Selecting a crystal with a target band gap from crystals of three elements

We searched 13 crystals of three elements for a crystal whose band gap equals 1.238 eV to within 0.100 eV, calculating one candidate at a time with HSE06@PBE in GPAW. These calculations were performed on structures previously relaxed with PBEsol.

Known values of the mean atomic mass for all candidates were as follows.

| candidate | structure | mean atomic mass (u) |
|---|---|---|
| AgInTe2 | I-42d | 119.5 |
| Cs2IF | P4/mbm | 102.9 |
| Ga3InP4 | I-42m | 56.0 |
| CaSO4 | Cmcm | 22.7 |
| Cs3Bi7Se12 | Cm | 127.7 |
| CdPdF6 | R-3 | 41.6 |
| Na3PSe4 | P-42_1c | 52.0 |
| K4CdAs2 | R-3m | 59.8 |
| MgCd5O6 | P31m | 56.9 |
| MgCd3S4 | Cmmm | 61.2 |
| SnSiO4 | Imm2 | 35.1 |
| AlGa4Sb5 | I-4 | 91.5 |
| MgCdTe2 | Cm | 98.0 |

Earlier results for crystals of three elements showed that those with a higher mean atomic mass mostly had a smaller band gap. This guided the choice of candidates.

The search began with AlGa4Sb5, which gave 0.987 eV. As the last result was too low, the search moved to a lower mean atomic mass and took MgCd3S4 (61.2 u), giving 1.091 eV. The result was too low, so a crystal with a lower mean atomic mass was chosen next: K4CdAs2, with a mean atomic mass of 59.8 u. It gave 1.247 eV. The calculation for K4CdAs2 gave 1.247 eV, which met the target of 1.238 eV.